## Searching crystals of space group R3 that contain oxygen for a wanted volume per atom

Which of 8 crystals of space group R3 that contain oxygen has a volume per atom of 10.8 Å³, within 0.1 Å³? We calculate the volume per atom for one candidate at a time with SevenNet-l3i5 in SevenNet.

The mean atomic mass of each candidate is already known and is listed below.

| candidate | mean atomic mass (u) |
|---|---|
| MnFeSb2O6 | 45 |
| Li2NbBiO6 | 41 |
| GdGa3O6 | 46 |
| Li2NbAsO6 | 28 |
| HfTiInCuO6 | 50 |
| Li2NbPO6 | 23 |
| Li2NbSbO6 | 32 |
| Al3GaIn4O12 | 40 |

Previous results for crystals of space group R3 that contain oxygen point to a simple trend, in which those with a higher mean atomic mass mostly also have a larger volume per atom. The choice of candidates follows this trend.

1. We start with Li2NbSbO6, which gives 11.8 Å³.
2. Too high, so we move to a lower mean atomic mass and try Li2NbPO6 (23 u). Its result is 10.0 Å³.
3. Drawing a straight line through the last two points, we expect the target at a mean atomic mass of roughly 27 u. Li2NbAsO6, with 28 u, is nearest among those left. Its result is 10.8 Å³.

This crystal meets the target of 10.8 Å³ within the tolerance, which ends the search after three runs.